A value of the pressure is sought for which Al3Ga5As8 (Cm) has a mean nearest-neighbour distance of 2.4006 Å, within 0.0040 Å. The mean nearest-neighbour distance is calculated with PET-OMat-S using UPET. The available settings are restricted to 0, 2, 4 and 8 GPa.

At 0 GPa, a value of 2.4841 Å is obtained. So far the value is too high. It is known that pressure usually brings the atoms closer together, and the search is therefore moved to 2 GPa, where 2.4594 Å results. The last two runs, joined by a straight line, put the target at roughly 6.8 GPa. The run is made at 8 GPa, the nearest available setting, and gives 2.4017 Å. Agreement with the target within the tolerance is reached, and the search is closed, three runs having been made.